# Adjusting the biaxial strain in the (001) plane to reach a wanted Fermi velocity in Al2PtRh (P4/mmm)

We want the biaxial strain in the (001) plane at which Al2PtRh (P4/mmm) has a Fermi velocity of 4.923 ×10⁵ m/s. A deviation of up to 0.060 ×10⁵ m/s is acceptable. The calculations use r2SCAN in VASP. Runs are possible only at the settings -2.25, -1.5, -0.75 and 0 %.

We begin at 0 %. The result is 6.151 ×10⁵ m/s. The first setting lies at the end of the range. Its value is too high. So the search continues on the one side that is left, with -0.75 %. This gives 5.851 ×10⁵ m/s. That step was in the right direction, but too short. The next run is at -2.25 %. It yields 4.919 ×10⁵ m/s. This lies within the tolerance, so we are done.